The aim here is to find, among 11 crystals with the half-Heusler structure, one with a longitudinal speed of sound of 3.337 km/s to within 0.100 km/s. Each candidate is calculated in turn using MACE-MPA-0 in MACE 0.3.16. Each candidate's mean nearest-neighbour distance has been calculated before, and the values are gathered here.

| candidate | mean nearest-neighbour distance (Å) |
|---|---|
| LiInSi | 2.708 |
| ScRhSe | 2.647 |
| NbNiSi | 2.449 |
| LiInGe | 2.758 |
| LuAuSn | 2.875 |
| CdPtPb | 2.872 |
| NbCoGe | 2.485 |
| LiTbPb | 2.884 |
| TiNiSi | 2.414 |
| LiInSn | 2.931 |
| ScNiBi | 2.712 |

Earlier results for crystals with the half-Heusler structure show that those with a larger mean nearest-neighbour distance mostly have a lower longitudinal speed of sound, which helps guide the choice here.

Starting with LiInSi, the calculation gives 4.649 km/s. Since the result is above the target, the next candidate should have a larger mean nearest-neighbour distance. We pick LuAuSn (2.875 Å), which gives 3.664 km/s. The last two results, joined by a straight line, suggest a mean nearest-neighbour distance of about 2.930 Å. The closest remaining match is LiInSn, with 2.931 Å, giving 2.880 km/s. A linear estimate from the last two results points to a mean nearest-neighbour distance near 2.898 Å. The nearest remaining candidate is LiTbPb, at 2.884 Å, which yields 3.296 km/s. This is the crystal we were looking for, so the search stops here.